# A crystal with the wanted Fermi velocity among crystals of the NiAs type

You want to know which of 10 crystals of the NiAs type comes to a Fermi velocity of 5.8 ×10⁵ m/s, give or take 0.1 ×10⁵ m/s. I work through them one at a time with MS2 in GPAW. I relaxed the crystal structures beforehand with PBEsol, a different method from the one behind these values.

For each candidate, the mean atomic mass is already known. The table gives it.

| candidate | mean atomic mass (u) |
|---|---|
| CrTe | 89.80 |
| TiTe | 87.73 |
| CrSe | 65.48 |
| MoN | 54.98 |
| TaGe | 126.79 |
| GeSn | 95.67 |
| MnBi | 131.96 |
| CdTe | 120.00 |
| FeAs | 65.38 |
| MoS | 64.00 |

Earlier results for crystals of the NiAs type show that those with a higher mean atomic mass mostly have a higher Fermi velocity, and I use that to guide the choice.

I start with CrTe, which gives 3.9 ×10⁵ m/s. The result falls short, so a crystal with a higher mean atomic mass comes next. For CdTe (120.00 u) I get 4.9 ×10⁵ m/s. That is too low, so I take a crystal with a higher mean atomic mass next: MnBi, whose mean atomic mass is 131.96 u. It gives 5.8 ×10⁵ m/s. It falls within the tolerance, so this crystal is the one, found after three runs.